This exercise finds the biaxial strain in the (100) plane giving SiGe3O8 (Cmmm) a volume per atom of 9.196 Å³, within 0.009 Å³. All runs are rigid-ion Morse calculations in LAMMPS. Only the settings 0, +0.5, +1 and +1.5 % are available for runs.

A first run at 0 % returns 9.140 Å³. The value so far is too low. Since stretching a crystal usually gives it more volume, the next run uses +0.5 %. It gives 9.200 Å³. The deviation from the target of 9.196 Å³ is within the tolerance, so no further runs are needed. Between the runs, the value of 9.196 Å³ itself is reached at roughly +0.467 %.